Pt3Bi2Se2 (I2_13): reaching a set transverse strain by adjusting strain along [110] under uniaxial stress

For Pt3Bi2Se2 (I2_13), I want to know at which strain along [110] under uniaxial stress the transverse strain equals -0.40 % to within 0.09 %. I run VASP with PBE at a series of settings to find out. For this question I am limited to the settings -2, -1, +1 and +2 %, and I cannot place runs between them.

At -1 % I get 0.43 %.

The value so far was too high. Since a crystal that is stretched in one direction usually shrinks across it, I moved to +2 %, on the side this points to, and obtained -0.83 %.

On a linear estimate through the last two runs, the target lies at about +1.0 %. I used +1 %, the nearest available, and obtained -0.41 %.

This meets the target within the tolerance, so I concluded the search after three runs.